**Finding the strain along [001] under uniaxial stress that gives AgCl (rock salt) a chosen uniaxial stress**

The aim is to find the strain along [001] under uniaxial stress that gives AgCl (rock salt) a uniaxial stress of 0.8 GPa, to within 0.1 GPa. Runs with GFN1-xTB in tblite settle the question. Runs are available only at the following settings: -1.6, -0.8, +0.8 and +1.6 %.

The first run, at +1.6 %, gives 1.2 GPa. At this point the value is too high. We know that more stretching needs more tensile stress. Following that, the next choice is -0.8 %, and the result is -0.7 GPa. A linear estimate from the last two runs points to about +1.09 %. The run is made at +0.8 %, the nearest available setting, and yields 0.6 GPa. No setting meets the tolerance. The target of 0.8 GPa lies between the results for +0.8 % and +1.6 %, but neither is close enough. The closest is +0.8 %, with 0.6 GPa. A straight line between the two results reaches 0.8 GPa at about +1.07 %.